To find the share of Sb replaced by Bi at which the mean nearest-neighbour distance of B4SbAsP2 (Pmm2) comes to 2.0290 Å within 0.0004 Å, we ran PET-OMAD-S calculations in UPET. Only the settings 0, 33.3, 66.7 and 100 % were available for the runs.

Starting at 33.3 %, we obtained 2.0256 Å. Too low. With only one point the direction was unclear, so we ran a second calculation at 0 %, which gave 2.0234 Å. A linear estimate from the last two runs gave about 85 %. At 100 %, the nearest available setting, the result was 2.0324 Å. Drawing a straight line through the last two results put the target near 62 %. The closest setting we could use was 66.7 %. It gave 2.0289 Å. This was close enough to 2.0290 Å, which ended the search after four runs.